Here we ask which of 12 crystals of space group P31m that contain nitrogen comes within 0.060 km/s of a transverse speed of sound of 3.616 km/s. Calculations with PET-OMat-S in UPET 0.3.1 are run for one candidate after another.

We already know the mean atomic mass of all candidates, as the following table shows.

| candidate | mean atomic mass (u) |
|---|---|
| Sc2AlIn3N6 | 45.4 |
| AlGa2In3N6 | 49.6 |
| GaIn5N6 | 60.7 |
| Al3Ga3As2PN3 | 42.7 |
| Sc5AlN6 | 28.0 |
| Al2GaIn3N6 | 46.0 |
| In6AsN5 | 69.5 |
| Ga6AsN5 | 46.9 |
| ScAl2In3N6 | 44.0 |
| Al6AsN5 | 25.6 |
| Ga6PN5 | 43.3 |
| In5BN6 | 55.7 |

We can use what earlier results tell us about crystals of space group P31m that contain nitrogen. In these, the ones with a higher mean atomic mass mostly have a lower transverse speed of sound, and this steers the search. The first candidate is Ga6AsN5, and its transverse speed of sound comes out at 3.802 km/s. Too high. The next candidate should have a higher mean atomic mass, so we pick In5BN6, with 55.7 u, and get 3.068 km/s. From a straight line through the previous two results, the target should sit at a mean atomic mass near 49.1 u. The best match left is AlGa2In3N6, whose mean atomic mass is 49.6 u, and it gives 3.577 km/s. This is the crystal that meets the target, found after three runs.